Which of 12 crystals that contain nitrogen has a band gap of 3.261 eV, within 0.080 eV? To find out, the band gap is calculated with HSE06@PBE in GPAW, one candidate at a time. All values refer to crystal structures that were relaxed beforehand with PBEsol.

Each candidate comes with a known mean atomic mass, collected in the table below.

```
candidate,mean atomic mass (u)
Zr2Si2GeSnN8 (Pm),38.72
ZrWN2O2 (Pc),55.85
Ge2SnN4 (Imma),45.71
AlGa7N8 (P-4m2),39.19
Ca3CdI2N2 (Cmm2),64.31
SrPbNF (R3m),81.96
AlGa2In3N6 (Cm),49.58
MgZn2Al2Si3N8 (Pm),25.33
Sn3N4 (P6_3),58.88
Y5GaN6 (P-6m2),49.86
Y4AlInN6 (P3m1),48.46
Mg4ZrSi2SnN8 (P1),29.71
```

Earlier results for crystals that contain nitrogen offer a useful guide: among them, a higher mean atomic mass mostly goes with a smaller band gap. That pattern shapes the choice of which candidate to try. The first candidate is Sn3N4, and its band gap comes out at 1.315 eV. Since the value is below the target, the search moves to a crystal with a lower mean atomic mass, namely MgZn2Al2Si3N8 (25.33 u), which gives 3.607 eV. A straight line through the last two results puts the target at a mean atomic mass of about 30.39 u. Of the crystals left, Mg4ZrSi2SnN8 comes closest with 29.71 u, and it gives 3.856 eV. Against expectation, Mg4ZrSi2SnN8 takes the value away from the target. The mean atomic mass alone cannot decide the matter, and the search goes on. Since the value is above the target, the search moves to a crystal with a higher mean atomic mass, namely AlGa7N8 (39.19 u), which gives 3.251 eV. That falls inside the tolerance, so this is the crystal the search set out to find.